At what pressure does the change in volume per atom of LiInO (P4/mmm) reach −10.01 %, within 0.30 %? Calculations with PBEsol in Quantum ESPRESSO were used to find out. Bear in mind that we can only look at 2.5, 5, 7.5 and 10 GPa, since those are the settings for which runs can be done here.

A first calculation at 7.5 GPa yields −8.07 %. The result lies above the target. To learn which way to move, a second run was made at 2.5 GPa, and it gives −3.19 %. A straight line through the last two runs reaches the target at about 9.5 GPa. The nearest available setting is 10 GPa, which gives −10.12 %. This is within the tolerance of the target, so the search stops here after three runs.